For Zn4HgSe2S3 (Cm) we search for the biaxial strain in the (0001) plane that gives an in-plane stress of 2.18 GPa within 0.20 GPa. Each run is a WC calculation in SIESTA. Calculations can be done at -2, -1, +1 and +2 %, and at no other setting.

Our first setting is -1 %. It gives -1.20 GPa. The value so far is too low. Since more stretching needs more tensile stress, the next setting to try is +2 %, which gives 2.14 GPa. That meets the target of 2.18 GPa within the tolerance, so no further runs are needed.